The question for Ba2SrTi3O9 (P4mm) is at which biaxial strain in the (001) plane its band gap reaches 1.936 eV, within 0.006 eV. We answer it with vdW-DF calculations in SIESTA 5.4.2. The crystal structures were relaxed beforehand with LDA, a different method from the one used for these values. The available settings are -0.8, 0, +0.8 and +1.6 %, and any answer must come from this list.

A first run at 0 % yields 1.912 eV. That is too low, and one run does not tell us which way to go, so we made a second run at +0.8 %. It gives 1.871 eV.

A linear estimate from the two most recent runs gives about -0.47 %. The nearest available setting is -0.8 %, which yields 1.938 eV. That result falls inside the tolerance, and the search ends after three runs.